We look for a crystal with an effective hole mass of 1.1 mₑ, within 0.1 mₑ, among 16 crystals that contain nitrogen, calculating one candidate after another with r2SCAN+rVV10 in VASP. The structures used here come from an earlier relaxation with PBEsol, a different method from the one used for the values. Earlier calculations already give the minimum direct gap of each candidate, as the table below shows.

| candidate | structure | minimum direct gap (eV) |
|---|---|---|
| Zr3Si3N8 | R3 | 2.894 |
| Si2GeN4 | R3m | 3.150 |
| Mg2SiGeN4 | P2_1 | 4.167 |
| YAl2InN4 | P-42m | 2.327 |
| ScBN2 | Pmn2_1 | 1.129 |
| YScGaN3 | Imm2 | 2.057 |
| Sc2AlGa2N5 | R3m | 1.798 |
| Y2Sc5N7 | C2/m | 1.001 |
| YAl2GaN4 | Cm | 3.169 |
| Cd2SiGeN4 | P2_1 | 2.126 |
| ScAl2GaN4 | Cm | 3.779 |
| AlGa5N6 | P3m1 | 2.554 |
| Y2ScInN4 | R3m | 1.881 |
| CsKY2Cd2N4 | I-42m | 1.387 |
| YSc2In2N5 | Cm | 1.772 |
| Y6ScGaN8 | C2/m | 1.006 |

The choice is guided by what earlier results show for crystals that contain nitrogen: those with a larger minimum direct gap mostly also have a larger effective hole mass.

The first candidate is Y2Sc5N7, with an effective hole mass of 0.4 mₑ. Since the value is below the target, a crystal with a larger minimum direct gap comes next. Cd2SiGeN4, whose minimum direct gap is 2.126 eV, yields 1.1 mₑ. This crystal is the one the search set out to find.